Hf2GeN4 (I-42d): strain along [001] under uniaxial stress required for a specified volume per atom

This search looks for the strain along [001] under uniaxial stress that brings the volume per atom of Hf2GeN4 (I-42d) to 12.63 Å³, to within 0.02 Å³, using r2SCAN+D3(BJ)-ATM+SOC calculations in the unnamed plane-wave code. Only the settings -2.4, -1.2, 0, +1.2 and +2.4 % are supported for runs.

The first run, at +1.2 %, gives 12.72 Å³.

-1.2 % is chosen next because the value is too high and stretching a crystal usually gives it more volume. The calculation returns 12.56 Å³.

The linear estimate from the last two runs is about -0.1 %. The run at 0 %, the closest available setting, gives 12.64 Å³.

The target is met at 0 %, with 12.64 Å³. This took three runs.